Aim of this experiment: find the share of W replaced by Mo that brings the volume per atom of WO3 (P4/ncc) to 13.536 Å³ (tolerance 0.009 Å³). Method: PBEsol, as implemented in the unnamed code. No settings other than 0, 25, 50, 75 and 100 % can be used for a run.

At 75 %, the first calculation gives 13.464 Å³. This is too low, and one point alone does not tell us which way to move. The second run, at 50 %, gives 13.481 Å³.

The last change helped but did not go far enough. Going on to 25 % gives 13.511 Å³. Drawing a straight line through the last two results, we expect the target near 4 %. The closest setting we can use is 0 %. It gives 13.554 Å³. Since 0 % and 25 % are adjacent settings and their results lie on opposite sides of the target of 13.536 Å³, the search cannot go further. Neither is close enough. Of the two, 0 % comes nearer, giving 13.554 Å³. Drawing a straight line between the two results, the target would lie at about 10 %.